The question was at which share of Sc replaced by Lu the lattice parameter c of GdScO3 (Pnma) came to 5.654 Å, within 0.006 Å. This was answered by SevenNet-l3i5 calculations in SevenNet. Settings available for the runs: 0, 25, 50, 75 and 100 %. Nothing in between could be run.

First run at 25 %: 5.549 Å. Too low. With only one point the direction was not known, so a second run followed at 75 %, giving 5.614 Å. Still short of the target after a step in the right direction, so the setting was moved on to 100 %. Result: 5.651 Å. The search ended here, since the result was inside the tolerance. Total: three runs.